We search 10 crystals that contain selenium for one with a density of 5.292 g/cm³ to within 0.070 g/cm³, running MACE-MPA-0 calculations in MACE 0.3.16 one candidate at a time.

We already have the mean atomic mass for all candidates, as listed below.

| candidate | structure | mean atomic mass (u) |
|---|---|---|
| Cd5TeSe2S2 | I-4m2 | 91.17 |
| TaNbSe5 | Cm | 95.53 |
| ZnPb6Se7 | R-3m | 132.96 |
| InAgGeSe4 | I-4 | 87.31 |
| Mg2TeSe | I-42d | 63.80 |
| GeSn2Se3 | P-3m1 | 91.16 |
| GeSnSb2Se5 | Cm | 92.19 |
| MgSnSeC | Pmm2 | 58.50 |
| MgZn3Se4 | Pm | 67.04 |
| ZnHgSeS | R3m | 94.25 |

For crystals that contain selenium, earlier results suggest a simple guide: a higher mean atomic mass usually comes with a higher density.

First up is GeSn2Se3. Its density is 5.853 g/cm³. That is too high, so the next candidate should have a lower mean atomic mass: InAgGeSe4, with 87.31 u. It gives 5.250 g/cm³. With this result within the tolerance, we have found our crystal after two runs in total.